This search targets a surface energy of 2.73 J/m², within 0.01 J/m², for TaNbP2 (P-6m2), varying the thickness of a film with (11-20) faces. All runs use PBEsol in GPAW. Calculations are available only at the following settings: 4.9, 6.6, 8.2 and 9.9 Å.

The first run, at 6.6 Å, gives 2.70 J/m². Too low so far. The direction cannot be inferred from a single run, so the next run is at 4.9 Å, with a result of 2.63 J/m². Moving in the opposite direction, the next run at 8.2 Å gives 2.73 J/m², as the previous step led away from the target. This is within the tolerance, and the search was stopped after three runs.